# Which of the crystals that contain oxygen meets a minimum direct gap target

The search covers 11 crystals that contain oxygen. Sought: a minimum direct gap of 1.986 eV within 0.200 eV, calculated with GLLB-SC in GPAW, one candidate per run. Structures: relaxed with PBEsol before these calculations. Each candidate's mean atomic mass is already available:

```
candidate          mean atomic mass (u)
HfTiO4 (I4_1md)                   48.39
YTaO4 (P2/c)                      55.64
MgGeO3 (C2/m)                     28.99
InAgO2 (P6_3/mmc)                 63.67
Sc2Si2O7 (C2/m)                   23.46
NbInTe2O2 (P2_1)                  82.49
Mg2Pt3O8 (R-3m)                   58.60
LiInO2 (I4_1/amd)                 38.44
Cs2HgO2 (I4/mmm)                  99.68
Mg2ZnO3 (Immm)                    27.00
Na2SiO3 (Cmc2_1)                  20.34
```

The choice of candidate relies on earlier results for crystals that contain oxygen, in which a higher mean atomic mass mostly came with a smaller minimum direct gap.

Run 1: Mg2Pt3O8. Result 3.145 eV.

Since the value is above the target, NbInTe2O2 follows, with its higher mean atomic mass of 82.49 u. It gives 1.020 eV.

From a linear estimate the target lies at a mean atomic mass of about 71.63 u. InAgO2, with 63.67 u, comes nearest of those left and gives 2.078 eV.

That matches the target within tolerance. The search ends with this crystal.